At which biaxial strain in the (10-10) plane does the maximum zone-centre phonon frequency without LO shift of ScInN2 (R-3m) attain 566.9 cm⁻¹, within a tolerance of 2.0 cm⁻¹? This question is addressed by PBEsol calculations in VASP. Calculations could be carried out only at 0, +1, +2 and +3 %.

The first run, at +1 %, gives 570.5 cm⁻¹.

This value is too high, and since a single run does not indicate the direction of change, a second run is made at 0 %. It gives 580.4 cm⁻¹.

The direction proved wrong. A run at +2 %, on the opposite side, gives 562.6 cm⁻¹.

Although +1 % and +2 % are neighbouring settings whose results enclose the target of 566.9 cm⁻¹, both remain outside the tolerance. The search therefore ends without a match. The closest result, 570.5 cm⁻¹, belongs to +1 %, and interpolation suggests that the target would be reached at about +1.5 %.

A summary of all runs, arranged in the order in which they were made, is provided below.

| strain (%) | max. phonon at Γ, no LO shift (cm⁻¹) |
|---|---|
| 1 | 570.5 |
| 0 | 580.4 |
| 2 | 562.6 |